The aim is to find the pressure that brings the lattice parameter a of LaP (rock salt) to 5.949 Å, within a tolerance of 0.008 Å. The calculations are carried out with rSCAN in GPAW. It should be recorded that runs were possible at 0, 2, 4, 6 and 8 GPa and at no other settings.

A first calculation was made at 0 GPa. It gave 6.066 Å. It is known that pressure usually shortens the lattice parameters. As the present value is too high, the search moved to 2 GPa, which gave 6.016 Å. The last two results, joined by a straight line, indicate roughly 4.7 GPa. At 4 GPa, the closest setting, the result was 5.971 Å. The result moved towards the target without reaching it. A run further on, at 8 GPa, gave 5.890 Å. According to a linear estimate based on the last two runs, the target lies at about 5.1 GPa. The nearest possible setting is 6 GPa, and it gave 5.929 Å. No available setting gives a result within the tolerance. The two settings on either side of the target of 5.949 Å are 4 GPa and 6 GPa, and the closer of them is 6 GPa, which gave 5.929 Å. Linear interpolation between their results indicates a setting of about 5.0 GPa.